### Finding the thickness of a film with (10-10) faces that gives MnSb (NiAs type) a target net spin moment per atom

The study seeks the thickness of a film with (10-10) faces at which MnSb (NiAs type) has a net spin moment per atom of 1.548 μB, within 0.009 μB. We run PBEsol in VASP to find it. Runs are available at 3.4, 6.9, 10.3 and 13.8 Å and at no other setting.

Our first run uses 3.4 Å and returns 1.726 μB. With the first run at an end setting already too high, the search continues in the one direction left open. It tries 10.3 Å and obtains 1.583 μB.

Still short of the target, we push on in the same direction to 13.8 Å, which gives 1.554 μB. The result lies within the tolerance, which ends the search after three runs.